The search covers 10 crystals that contain cadmium, with the aim of finding a band gap of 1.83 eV (tolerance 0.10 eV). Candidates were calculated one after another with PBEsol in ABINIT. The mean nearest-neighbour distance of each candidate, taken from earlier calculations, is listed below.

| candidate | structure | mean nearest-neighbour distance (Å) |
|---|---|---|
| AlGaCdS4 | I-4 | 2.305 |
| ZnCd5Se6 | P3m1 | 2.584 |
| CaCdC2O6 | R-3 | 1.496 |
| ZnCdO2 | P3m1 | 2.011 |
| ZnCd5S6 | P3m1 | 2.470 |
| Zn2CdTeS2 | P3m1 | 2.424 |
| MgCd2S3 | P3m1 | 2.484 |
| BaCd | CsCl type | 3.602 |
| ZnCdSeS | Pmc2_1 | 2.417 |
| Cd2TeS | P3m1 | 2.597 |

Among crystals that contain cadmium, a larger mean nearest-neighbour distance has mostly gone with a smaller band gap in earlier results, and the selection was made accordingly.

The calculation for Cd2TeS, taken first, yields 0.00 eV.

The value lies below the target. ZnCdO2, whose mean nearest-neighbour distance is smaller at 2.011 Å, was calculated next and gives 0.00 eV.

Too low. Moving to a smaller mean nearest-neighbour distance, the next candidate is CaCdC2O6 (1.496 Å), which yields 3.61 eV.

The search was stopped after three runs. According to the results so far and the rule used to select candidates, the sought crystal should have a mean nearest-neighbour distance in the range 1.496 Å to 2.011 Å. No untried candidate lies in this range, and the closest value obtained was 3.61 eV, for CaCdC2O6.